The task is to find the strain along [100] under uniaxial stress at which the volume per atom of Al2Ga2As3P (Cm) reaches 21.995 Å³, within 0.030 Å³. We answer this with PBEsol calculations in Quantum ESPRESSO. The available settings are -2, -1, 0, +1 and +2 %. Nothing in between can be computed.

Our starting point is 0 %, with a result of 22.126 Å³. We know that stretching a crystal usually gives it more volume. With the current value too high, that points towards -2 %, and the run there gives 21.874 Å³. Fitting a straight line to the last two points gives about -1.0 %. The closest setting we can use is -1 %, with a result of 21.999 Å³. That is close enough to 21.995 Å³, and the search ends after three runs.